Finding the pressure that gives GaN (wurtzite) a chosen change in volume per atom

The question is which pressure brings the change in volume per atom of GaN (wurtzite) to −5.197 %, within 0.200 %. Calculations with MACE-MPA-0 in MACE 0.3.16 answer it. The available settings are 3, 6, 9 and 12 GPa. No others can be run.

The search starts at 3 GPa. The result is −1.851 %.

The first setting lay at the edge of the range. The resulting value was too high. The search could only continue in one direction. It continued with 6 GPa. The value there is −3.541 %.

Fitting a straight line to the last two points puts the target at about 8.9 GPa. The run at 9 GPa, the nearest option, gives −5.075 %.

The result lies within the tolerance. No further runs are needed.